For WSnO5 (Pm) we ask which biaxial strain in the (100) plane gives a volume per atom of 13.57 Å³ within 0.03 Å³. The answer comes from a series of WC calculations carried out in SIESTA. Keep in mind that runs are possible only at -0.8, 0, +0.8 and +1.6 %.

The starting run at 0 % comes out at 13.40 Å³. The current value is too low, and since stretching a crystal usually gives it more volume, we choose +1.6 % for the next run. It yields 13.74 Å³. Fitting a straight line through the last two results gives about +0.80 %. The next run is at +0.8 %, as close as we can get, and it gives 13.56 Å³. This is close enough to 13.57 Å³, so the search is complete after three runs.

The following table summarises the runs discussed so far, from first to last.

| strain (%) | volume per atom (Å³) |
|---|---|
| 0 | 13.40 |
| 1.6 | 13.74 |
| 0.8 | 13.56 |